Which of these 8 films that contain selenium reaches a surface energy of 0.24 J/m² (within 0.01 J/m²)? We check one candidate after another with SevenNet-0 calculations in SevenNet.

Here is the mean nearest-neighbour distance of each candidate, taken from earlier calculations.

```json
[
  {"candidate": "GaAgSe2(110)", "crystal structure": "I-42d", "film": "8.4 Å", "mean nearest-neighbour distance (Å)": 2.46},
  {"candidate": "Sc2TeSe2(100)", "crystal structure": "I-4m2", "film": "8.2 Å", "mean nearest-neighbour distance (Å)": 2.63},
  {"candidate": "Zn3Hg2Se5(100)", "crystal structure": "Imm2", "film": "8.2 Å", "mean nearest-neighbour distance (Å)": 2.49},
  {"candidate": "Zn2CdSeS2(100)", "crystal structure": "Imm2", "film": "4.0 Å", "mean nearest-neighbour distance (Å)": 2.33},
  {"candidate": "ZnCdSe2(010)", "crystal structure": "Cm", "film": "6.2 Å", "mean nearest-neighbour distance (Å)": 2.49},
  {"candidate": "MgHgTeSe(11-20)", "crystal structure": "R3m", "film": "8.9 Å", "mean nearest-neighbour distance (Å)": 2.67},
  {"candidate": "CuBiSeO(100)", "crystal structure": "P4/nmm", "film": "9.7 Å", "mean nearest-neighbour distance (Å)": 2.33},
  {"candidate": "Mg2Zn3Se2S3(11-20)", "crystal structure": "R3m", "film": "7.9 Å", "mean nearest-neighbour distance (Å)": 2.37}
]
```

For films that contain selenium, earlier results suggest that the mean nearest-neighbour distance and the surface energy tend to move in opposite directions: a larger mean nearest-neighbour distance mostly means a lower surface energy. That guides which candidate to try.

The first candidate is MgHgTeSe(11-20), and its surface energy comes out as 0.20 J/m². That is too low. The next candidate, Sc2TeSe2(100), has a smaller mean nearest-neighbour distance (2.63 Å) and gives 0.24 J/m². This crystal meets the target of 0.24 J/m² within the tolerance, and the search ends.